Question: which of 12 silicon-doped crystals has a maximum gap near the Fermi level of 2.81 eV, within 0.09 eV? The maximum gap near the Fermi level is calculated with PBEsol in Quantum ESPRESSO, one candidate at a time. Values of the distance to the site's neighbours from earlier calculations are given for each candidate in the table below.

```
candidate   crystal structure                                                               defect  mean distance to neighbours (Å)
AlGaB4N6                   Pm                                           Si-doped, cell of 24 atoms                             1.78
AlP                      Imm2    Si-doped, −1% biaxial strain in the (110) plane, cell of 32 atoms                             2.40
K3Ta3B2O12              P-62m                                           Si-doped, cell of 40 atoms                             1.56
AlCuO2                   R-3m                                           Si-doped, cell of 28 atoms                             1.81
AlGaAsP                   R3m                                           Si-doped, cell of 28 atoms                             2.35
Al3BN4                  P-42m  Si-doped, +2.4% biaxial strain in the (001) plane, cell of 32 atoms                             1.74
AlNiF5                   Immm                                           Si-doped, cell of 28 atoms                             1.69
SrZn2P2                 P-3m1                                           Si-doped, cell of 30 atoms                             2.44
Al5BN6                     R3                                           Si-doped, cell of 48 atoms                             1.77
LiNbO2               P6_3/mmc                                           Si-doped, cell of 32 atoms                             2.57
AlGa2AsP2                P3m1                                           Si-doped, cell of 24 atoms                             2.35
AlGaInN3                 P3m1                                           Si-doped, cell of 24 atoms                             1.82
```

Earlier results for silicon-doped crystals show that those with a larger distance to the site's neighbours mostly have a smaller maximum gap near the Fermi level. This guides the choice of candidates. The first candidate is Si-doped Al3BN4. Its maximum gap near the Fermi level comes out as 2.33 eV. Since the result falls short of the target, the search turns to Si-doped K3Ta3B2O12, whose distance to the site's neighbours is smaller, at 1.56 Å. Its result is 2.86 eV. With a deviation from 2.81 eV inside the tolerance, this crystal is the one sought.